Using r2SCAN in VASP 6.6.1, I searched for the share of Br replaced by Cl at which the lattice parameter a of AgBr (zinc blende) equals 6.1817 Å, within a tolerance of 0.0100 Å. Runs are possible only at the following settings: 0, 25, 50, 75 and 100 %.

At 100 %, the first calculation gave 5.9814 Å. 50 % was tried next, because the first run, made at the end of the range of settings, gave a value that was too low and left candidates on one side only. It gave 6.1099 Å. A linear estimate from the last two runs places the target at about 22 %. I ran the nearest available setting, 25 %, and obtained 6.1761 Å. With this result the target is met within the tolerance, after three runs.